## Finding the share of Se replaced by Te that gives GaInSeS (P-6m2) a chosen volume per atom

We want to find the share of Se replaced by Te at which GaInSeS (P-6m2) has a volume per atom of 27.53 Å³, with a tolerance of 0.10 Å³. To do this, we run PBE+D3(BJ) calculations in VASP at several settings. Keep in mind that the search is limited to the settings 0, 16.7, 50, 83.3 and 100 %, because runs can only be carried out at these.

A first run at 16.7 % returns 25.74 Å³.

The value is below the target. With only one point we cannot yet say in which direction to move, so we try 0 % next and get 25.25 Å³.

A linear estimate from the last two runs puts the target at roughly 78 %. The nearest setting available is 83.3 %, and the run there yields 27.56 Å³.

That is close enough to the target of 27.53 Å³, and no further runs were needed. In total the search took three runs.